Among 11 crystals that contain lead, we search for one with an elastic constant C12 of 54.98 GPa within 3.00 GPa. Candidates are computed one by one using PET-OMAD-S in UPET 0.3.1. The table below lists the volume per atom of each candidate, known from earlier calculations.

```
candidate	structure	volume per atom (Å³)
Ge4PbC3	P3m1	16.1
Si2Ge4SnPb	P3m1	25.5
Zn2PbSe2S	P-3m1	20.4
Pb3TeSe2	P-3m1	30.0
Si3SnPbC3	P3m1	15.7
Pb4Te2SeS	R3m	31.1
Cd2SnPb2S5	R3m	22.8
LiPd2Pb	Heusler	16.3
SnPb2SeS2	I4/mmm	25.9
Ge3Pb5C2	I-4m2	25.7
Nb6SnPb	Pm-3	18.4
```

Earlier results for crystals that contain lead indicate that those with a larger volume per atom mostly have a lower elastic constant C12, which is used to guide the search.

We begin with Ge3Pb5C2, obtaining 34.51 GPa.

A smaller volume per atom is needed, and Cd2SnPb2S5 (22.8 Å³) is calculated next, returning 43.14 GPa.

The linear estimate for volume per atom is about 18.8 Å³. Of the remaining candidates, Nb6SnPb (18.4 Å³) is nearest and returns 107.06 GPa.

A straight line through the last two results puts the target at a volume per atom of about 22.0 Å³. Closest among those left is Zn2PbSe2S (20.4 Å³), which gives 54.83 GPa.

Zn2PbSe2S meets the target with 54.83 GPa, after four runs.